Pressure as a control on the mean nearest-neighbour distance of ZrTiO4 (P-4m2)

We want the mean nearest-neighbour distance of ZrTiO4 (P-4m2) at 1.979 Å, within 0.001 Å. Calculations with PBEsol in VASP 6.6.1 tell us which pressure achieves this. The answer has to come from a fixed set of settings, because runs are possible only at 0, 5, 10 and 20 GPa.

We start with 0 GPa and obtain 1.986 Å. The last value is too high, and pressure usually brings the atoms closer together. So we step to 5 GPa, where the calculation returns 1.982 Å. A straight line through the last two runs reaches the target at about 8.7 GPa. The nearest available setting is 10 GPa, which gives 1.979 Å. That value lies close enough to the target, 1.979 Å, and we stop after three runs.